Looking through point defects in crystals that contain phosphorus for the change in volume per atom we are after

Among 13 point defects in crystals that contain phosphorus, which one has a change in volume per atom close to −0.659 %? We accept anything within 0.100 %. Each run is a PBE calculation in VASP.

First, the known values. Earlier calculations give each candidate's distance to the site's neighbours, as listed here.

| candidate | crystal structure | defect | mean distance to neighbours (Å) |
|---|---|---|---|
| Ga4InAs3P2 | R3m | 8.33% Bi | 2.7110 |
| InP | zinc blende | Cd-doped, cell of 32 atoms | 2.5768 |
| Al4SbAsP2 | P-42m | C-doped, cell of 32 atoms | 2.0190 |
| TlSbPF | R3m | As-doped, cell of 28 atoms | 2.4267 |
| Ga2InSb2P | P3m1 | Sn-doped, cell of 24 atoms | 2.6659 |
| In2SbP | R3m | S-doped, cell of 28 atoms | 2.7571 |
| Ga7AsP6 | Imm2 | Ge-doped, cell of 28 atoms | 2.4371 |
| AlIn3P2N2 | Cmm2 | 8.33% Hg | 2.4728 |
| Al2AsP | Cm | Cd-doped, cell of 36 atoms | 2.6048 |
| AlB2P3 | P3m1 | Zn-doped, cell of 24 atoms | 2.2797 |
| Al2Ga3P5 | R3m | Ge-doped, cell of 30 atoms | 2.4445 |
| AlP | wurtzite | 5.56% S | 2.4465 |
| In4As3P | Pmm2 | 8.33% S, +3.6% biaxial strain in the (001) plane | 2.7380 |

Earlier results give us a hint for point defects in crystals that contain phosphorus. Those with a larger distance to the site's neighbours mostly have a larger change in volume per atom as well. We let this guide the choice.

First up is Cd-doped InP, which gives −0.186 %. Above target. We go to AlIn3P2N2 with 8.33% Hg, with its smaller distance to the site's neighbours of 2.4728 Å, and get −0.004 %. The rule of thumb fails for AlIn3P2N2 with 8.33% Hg. Its result is further from the target. The distance to the site's neighbours is only part of the picture. To bring the value down, As-doped TlSbPF is chosen for its smaller distance to the site's neighbours of 2.4267 Å. It yields −0.724 %. That result falls inside the tolerance. The search ends here with this crystal, after three runs.